# Searching crystals with the Heusler structure that contain silver for a target bulk modulus

In this example we search 8 crystals with the Heusler structure that contain silver for a bulk modulus of 139.8 GPa, allowing 2.0 GPa, and we calculate the bulk modulus of one candidate at a time with LDA in GPAW 26.7.0. Before starting, we list the formation energy of each candidate, which is known from earlier calculations.

```
candidate  formation energy (eV/atom)
HfInAg2                       −0.1321
ZrZnAg2                       −0.1469
YAg2Sn                        −0.4417
Cd2AgAu                       −0.1633
MgZnAg2                       −0.1835
ScGaAg2                       −0.3748
Ni2AgSn                       −0.1009
Li2AlAg                       −0.1799
```

Among crystals with the Heusler structure that contain silver, a higher formation energy has mostly gone together with a higher bulk modulus in earlier results. We use this trend to decide which candidate to try next.

1. Our first choice is ScGaAg2, for which we obtain 118.7 GPa.
2. As the last result is too low, we pick MgZnAg2, whose formation energy of −0.1835 eV/atom is higher, and find 104.8 GPa.
3. Contrary to the rule of thumb, MgZnAg2 took us further from the target, which shows that the formation energy does not decide everything. The search goes on. To raise the result, a candidate with a higher formation energy is selected: Ni2AgSn (−0.1009 eV/atom), giving 176.2 GPa.
4. A straight line through the last two results puts the target at a formation energy of about −0.1430 eV/atom. Of the crystals left, ZrZnAg2 comes nearest, with −0.1469 eV/atom, and it gives 138.5 GPa.

For ZrZnAg2 we obtain 138.5 GPa, which meets the target of 139.8 GPa, and we stop after four runs.